Among 8 crystals that contain potassium, which one reaches a density of 1.788 g/cm³ within 0.050 g/cm³? The density is calculated for a single candidate at a time, using PBE0 in VASP 6.6.1.

For every candidate we already know the mean atomic mass, given in the following table.

| candidate | structure | mean atomic mass (u) |
|---|---|---|
| KCl | zinc blende | 37 |
| K2S | antifluorite | 37 |
| KI | rock salt | 83 |
| KBr | zinc blende | 60 |
| KBr | rock salt | 60 |
| KI | zinc blende | 83 |
| KCl | rock salt | 37 |
| KTaO3 | cubic perovskite | 54 |

Among crystals that contain potassium, a higher mean atomic mass has mostly gone together with a higher density in earlier results. This helps us decide which candidate to try. For the first candidate, KBr (zinc blende), the calculation gives 1.969 g/cm³. To bring the result down, we choose KTaO3, whose mean atomic mass is lower at 54 u. The calculation gives 7.016 g/cm³. The rule of thumb fails for KTaO3, whose result lies further from the target. So the mean atomic mass is not all that counts. We continue. To bring the result down, we choose K2S, whose mean atomic mass is lower at 37 u. The calculation gives 1.797 g/cm³. This is the crystal we were looking for, and the search ends here.